For Al2AsP (R3m) I look for the strain along [0001] under uniaxial stress that brings the density to 3.040 g/cm³ within 0.005 g/cm³. The runs are PET-OMAD-S calculations done in UPET. Calculations can be done at -3, -1.5, 0, +1.5 and +3 % and at no other settings.

Beginning with 0 %, I get 3.068 g/cm³. The value so far is too high. Since stretching a crystal usually lowers its density, I move to +3 %, which gives 3.015 g/cm³.

On a straight line through the last two runs the target lies at about +1.6 %, so I go to +1.5 %, the nearest setting on offer. It gives 3.041 g/cm³. This is within the tolerance, so I stop here.